Matching a target density of states near the Fermi level within crystals of space group Cmmm

This search goes through 8 crystals of space group Cmmm to find one with a density of states near the Fermi level of 0.46 states/eV per atom, within 0.01 states/eV per atom. The density of states near the Fermi level is calculated for one candidate at a time, using AM05 in SIESTA 5.4.2. These calculations start from structures that had already been relaxed with r2SCAN.

The table below gives the mean atomic mass of each candidate, which is known beforehand.

| candidate | mean atomic mass (u) |
|---|---|
| TiNbAl6 | 37.83 |
| TiTaAl6 | 48.84 |
| TiAl6Mo | 38.21 |
| TiAl6W | 49.20 |
| InWO4 | 60.44 |
| HfTiN | 80.12 |
| ZrHfN | 94.57 |
| ZrGa2 | 76.89 |

In earlier results for crystals of space group Cmmm, the crystals with a higher density of states near the Fermi level were mostly the ones with a higher mean atomic mass, so we use the mean atomic mass to guide the search. Our first calculation is for ZrGa2. The result is 0.34 states/eV per atom. That is too low. The next candidate, ZrHfN, has a higher mean atomic mass (94.57 u) and gives 0.46 states/eV per atom. This is close enough to the target of 0.46 states/eV per atom, so the search ends with this crystal after two runs.